Which share of Ca replaced by Ba gives CaBiS2F (single layer) a lattice parameter a of 4.113 Å? The tolerance is 0.010 Å. Runs with r2SCAN in the unnamed plane-wave code settle this. Each run must use one of the settings 0, 25, 50, 75 and 100 %.

A first calculation at 25 % yields 3.995 Å. The target is higher. With one run only, the way to go is unclear. The next run is at 0 %. It gives 3.927 Å. A straight line through the last two runs reaches the target at about 68 %. The nearest available setting is 75 %. It gives 4.107 Å. This value counts as a match for the target of 4.113 Å. The search ends here.

Every run is listed in the table that follows. The rows keep the order in which the runs were made.

| share replaced (%) | a (Å) |
|---|---|
| 25 | 3.995 |
| 0 | 3.927 |
| 75 | 4.107 |